Among 16 crystals that contain arsenic, the search looks for a density of 8.39 g/cm³, within 0.20 g/cm³. Each candidate receives its own calculation with MACE-MPA-0 in MACE.

For every candidate, the mean atomic mass is already known and appears in the table.

```
candidate	structure	mean atomic mass (u)
Al4AsN3	Cm	28.1
NaAsF6	Fm-3m	26.5
TiAs	P6_3/mmc	61.4
Cd2AsH	P4/mmm	75.2
Al6Sb2As3P	Cm	55.1
Mg2SiSnAs4	C2	61.9
MnCdAsI	P3m1	92.3
KMn2As2	I4/mmm	59.8
In3As2N	Imm2	84.7
FeAs	Pnma	65.4
In4SbAs3	Cm	100.7
Mg2Pb3As3	P4mm	111.9
AlWAs2	P3m1	90.2
GaCuAsCl	Cc	60.9
Al2AsN	P3m1	35.7
AlGa3AsN3	R3m	44.1
```

The search relies on a trend from earlier results for crystals that contain arsenic: where the mean atomic mass is higher, the density is mostly higher as well. The search starts with AlGa3AsN3, whose density comes out at 5.33 g/cm³. The value is too low, so AlWAs2, with a higher mean atomic mass of 90.2 u, comes next and gives 8.30 g/cm³. The crystal therefore fits the target, which ends the search.